Here we search 12 crystals of space group Pmc2_1 for a longitudinal speed of sound of 3.40 km/s. The tolerance is 0.10 km/s. We calculate one candidate after the other with PET-MAD-S 1.6 in UPET.

For each candidate we already know the mean atomic mass. The table lists it.

```
candidate  mean atomic mass (u)
ZnCdSe2                      84
Cs2HgTeS                    125
ZnCdTe2                     108
HfTiB2                       62
In2PN                        69
CdZnS2                       60
ZrHfB2                       73
Al2PN                        25
HfPtSi2                     107
HfVB2                        63
HfTiSiC                      67
Ga2PN                        46
```

Earlier results give us a rule of thumb for crystals of space group Pmc2_1. When the mean atomic mass is higher, the longitudinal speed of sound is mostly lower. This guides which candidate we try.

1. First candidate: Al2PN. Its longitudinal speed of sound is 9.11 km/s.
2. We are above the target. So we look for a higher mean atomic mass. ZnCdTe2, at 108 u, gives 3.34 km/s.

The search is over after two runs: this crystal is the one we were looking for.